Which of the 10 crystals that contain aluminium reaches a band gap of 1.270 eV, within 0.060 eV? To answer this, PBE calculations in VASP are run for one candidate at a time. The table below lists the mean nearest-neighbour distance for each candidate, taken from earlier calculations.

```
candidate          mean nearest-neighbour distance (Å)
MnAl2Ag (P4/mmm)                                 2.636
AlGa5As5P (Pm)                                   2.454
GaAlSb2 (C2/m)                                   2.861
Al4InBN6 (P3m1)                                  1.839
Al4CdSnO8 (F-43m)                                2.006
Al5Sb4P (R3m)                                    2.598
MgAl2SiO6 (P-6m2)                                1.802
Al2InN3 (Immm)                                   2.059
ZnAlAg6 (P4/mmm)                                 2.888
AlIn6Sb7 (Cm)                                    2.821
```

In earlier results for crystals that contain aluminium, the band gap is mostly smaller where the mean nearest-neighbour distance is larger. This is used to choose the next candidate.

First in line is MnAl2Ag, whose band gap is 0.000 eV.

This is too low, so a crystal with a smaller mean nearest-neighbour distance is next: Al4CdSnO8, with 2.006 Å. It gives 1.050 eV.

Linear estimation from the last two results suggests a mean nearest-neighbour distance of about 1.874 Å. With 1.839 Å, Al4InBN6 is the nearest candidate left. It yields 1.265 eV.

Here the search stops, since this crystal meets the target within the tolerance.